Tuning the minimum direct gap of BiSb3Te3Se3 (single layer) through the biaxial strain in its plane

The task is to determine the biaxial strain in its plane that brings the minimum direct gap of BiSb3Te3Se3 (single layer) to 0.93 eV ± 0.01 eV, by calculations with PBEsol in PySCF. The accessible settings are limited to -1.2, 0, +1.2 and +2.4 %.

Starting at −1.2 %, the calculation returns 0.99 eV. A value too high at the extreme setting leaves settings on one side only. Of these, 0 % comes next. Its result is 0.93 eV. With the target at 0.93 eV, the result falls within the tolerance. The search therefore stops.